Calculations with r2SCAN+D3(BJ) in VASP 6.6.1 are made, candidate by candidate, to find which of 9 sheets that contain hafnium reaches an ionisation energy of 6.279 eV within 0.040 eV.

Earlier calculations give the band gap of every candidate, as listed in the following table.

<table>
<tr><th>candidate</th><th>form</th><th>band gap (eV)</th></tr>
<tr><td>Hf3SeS5</td><td>single layer</td><td>1.522</td></tr>
<tr><td>HfSn3S8</td><td>single layer</td><td>1.190</td></tr>
<tr><td>ZrHf3Se3S5</td><td>single layer</td><td>1.070</td></tr>
<tr><td>ZrHfSe3S</td><td>single layer</td><td>0.874</td></tr>
<tr><td>ZrHfTeS3</td><td>single layer</td><td>0.169</td></tr>
<tr><td>ZrHf2Se6</td><td>2 layers</td><td>0.827</td></tr>
<tr><td>ZrHf2Se5S</td><td>2 layers</td><td>0.909</td></tr>
<tr><td>HfPt2S6</td><td>2 layers</td><td>1.538</td></tr>
<tr><td>Zr2HfSnS8</td><td>single layer</td><td>1.306</td></tr>
</table>

For sheets that contain hafnium, earlier results indicate that the ionisation energy is mostly higher where the band gap is larger. Candidates are chosen accordingly.

For ZrHfSe3S, the first candidate, an ionisation energy of 6.052 eV is obtained. A larger band gap is sought because the last value is too low. The candidate ZrHf3Se3S5 (1.070 eV) is taken and gives 6.232 eV. A linear estimate from the last two results places the target at a band gap near 1.121 eV. The closest remaining candidate is HfSn3S8, at 1.190 eV, which yields 6.940 eV. From the results so far and the rule guiding the search, a band gap between 1.070 eV and 1.190 eV is indicated for the wanted crystal. No untried candidate falls in this range, and the search is ended after three runs. The closest result was obtained for ZrHf3Se3S5, with 6.232 eV.